Band gap of InSe (single layer) as a function of biaxial strain in its plane

The question addressed here is at which biaxial strain in its plane the band gap of InSe (single layer) comes to 1.70 eV, allowing a deviation of 0.03 eV. Calculations with PBE, run in GPAW, are used to answer it. Runs can be carried out at -1.5, -0.75, 0, +0.75 and +1.5 % and at no other settings.

The search begins at +1.5 %, where the result is 1.20 eV.

The search began at one end of the settings, where the result turned out too low. Only one direction was left open after that, and the following run, at +0.75 %, gave 1.32 eV.

A straight line through the last two runs reaches the target at about -1.62 %. The nearest available setting is -1.5 %, and the run there gives 1.71 eV.

This is within the tolerance of the target, so the search ended here after three runs.